**Which of the crystals that contain chlorine has the desired band gap?**

Calculations with G0W0@LDA in ABINIT are used to identify which of 14 crystals that contain chlorine reaches a band gap of 8.880 eV, within 0.300 eV, by taking the candidates one at a time. It should be kept in mind that the geometries come from a prior relaxation with PBEsol. Below, the candidates are listed together with their mean atomic mass, which is already known.

```
candidate,mean atomic mass (u)
LiCl (rock salt),21.20
K2BrCl (P4/mmm),48.39
AgCl (wurtzite),71.66
LiCl (wurtzite),21.20
Rb2BrCl (P4/mmm),71.57
CsSnCl3 (cubic perovskite),71.59
K2NaCl3 (P-3m1),34.59
CsCl (CsCl type),84.18
CsPbBrCl2 (P4/mmm),98.18
AgCl (CsCl type),71.66
CsSnBrCl2 (P4/mmm),80.48
CaCl2 (fluorite),36.99
BaCl2 (fluorite),69.41
RbCl (CsCl type),60.46
```

In earlier results for crystals that contain chlorine, a higher mean atomic mass has mostly been accompanied by a smaller band gap. We use this trend to decide which of the candidates to examine. The search begins with CsCl, which yields 7.856 eV. Since the value lies below the target, we turn to a crystal with a lower mean atomic mass, namely AgCl (CsCl type) with 71.66 u, and obtain 1.928 eV. The calculation for AgCl (CsCl type) goes against the rule of thumb, since the result moved away from the target. Other factors besides the mean atomic mass matter, but we continue the search. Because the last value is too low, the next candidate should have a lower mean atomic mass. LiCl (wurtzite), at 21.20 u, is chosen and yields 8.878 eV. This crystal is therefore the one the search was looking for.